The electron affinity of 15 single layers that contain sulfur is to be calculated with PBE in VASP 6.6.1, one candidate at a time, until one meets 5.40 eV within 0.08 eV. The band gap of each candidate is known from earlier calculations and is listed in the following table.

| candidate | band gap (eV) |
|---|---|
| ZrHf2S6 | 1.25 |
| In2S3 | 1.12 |
| Bi2S2O | 1.02 |
| InBiS3 | 1.75 |
| Zr2PtSe2S4 | 1.10 |
| As4Se5S | 1.84 |
| Sn2Se3S | 0.81 |
| Zr2Hf2Te3Se3S2 | 0.18 |
| Ga6Te2SeS3 | 1.68 |
| PtSn3S8 | 1.58 |
| SiGeSn2Se2S6 | 0.58 |
| ZrTiSe2S2 | 0.00 |
| Ge6Te5S | 0.97 |
| ZrHfTiSnS8 | 0.76 |
| Zr2PtSnS8 | 0.96 |

Previous results for single layers that contain sulfur suggest that their electron affinity mostly falls as the band gap rises, being smaller where the band gap is larger. This relation guided which candidates were tried.

The first candidate is Zr2Hf2Te3Se3S2, whose electron affinity comes out as 4.95 eV.

The result is below the target, so ZrTiSe2S2, with a smaller band gap of 0.00 eV, is calculated next and gives 5.45 eV.

Its value matches the target of 5.40 eV within the tolerance, so this crystal is the one the search was looking for.